# Crystals of space group R-3: selection by mean nearest-neighbour distance

The aim is to find which of 14 crystals of space group R-3 has a mean nearest-neighbour distance of 2.7395 Å, within 0.0300 Å. The mean nearest-neighbour distance is calculated with PET-OMat-S in UPET 0.3.1, one candidate at a time.

Before the search, the mean atomic mass of all candidates is known. The values are given below.

```
candidate  mean atomic mass (u)
ZrMnO3                     38.8
Ta3Nb3Sb2                 133.1
Na2WSnO6                   44.5
MnCoO3                     32.4
La2WO6                     62.0
CdCoC2S6                   38.8
Li2IrMoO6                  39.8
ZnSnO3                     46.4
LiNbO3                     29.6
GaInO3                     46.5
NbAl10Mo                   38.2
NdMo6S8                    65.1
Ge                         72.6
AgBiO3                     73.0
```

Earlier results for crystals of space group R-3 indicate that the mean atomic mass and the mean nearest-neighbour distance mostly rise together. Candidates with a higher mean atomic mass are therefore expected to have a larger mean nearest-neighbour distance.

The search begins with ZnSnO3, and the calculation gives 2.0591 Å.

The result lies below the target, so the search turns to Ta3Nb3Sb2, whose mean atomic mass of 133.1 u is higher. Its calculated value is 2.7351 Å.

This is close enough to the target of 2.7395 Å, and the search among the crystals ends here.